Using PBE in VASP, we calculate the electron affinity of 11 films with (001) faces one at a time until one reaches 1.099 eV, within 0.200 eV.

Each candidate has already had its band gap calculated, and these earlier results are summarised below.

| candidate | crystal structure | film | band gap (eV) |
|---|---|---|---|
| HfCdO3(001) | C2/m | 21.2 Å | 2.50 |
| CsCl(001) | – | 11 Å, Cs at the surface | 4.61 |
| KNaSe(001) | Pnma | 8.8 Å | 1.76 |
| Al2Ga2SiO8(001) | C2/m | 15.0 Å | 1.66 |
| Rb2KF3(001) | – | 8 Å, Rb at the surface | 4.66 |
| ZnWO4(001) | P2/c | 7.5 Å | 2.74 |
| GeO2(001) | – | 7 Å, Ge at the surface | 0.47 |
| Nb3N5(001) | Cmcm | 15.5 Å | 0.93 |
| ZrO2(001) | – | 14 Å, O at the surface | 3.10 |
| SiO2(001) | rutile | 8.1 Å | 2.41 |
| PbCO3(001) | Pnma | 8.6 Å | 3.24 |

Earlier results for films with (001) faces show that those with a larger band gap mostly have a smaller electron affinity, and we use this to guide the choice of the next candidate.

Beginning with Al2Ga2SiO8(001), we find an electron affinity of 4.966 eV. The result is too high, so we pick CsCl(001), which has a larger band gap of 4.61 eV. Its calculation gives 1.156 eV. We have therefore found the crystal in question and can stop here.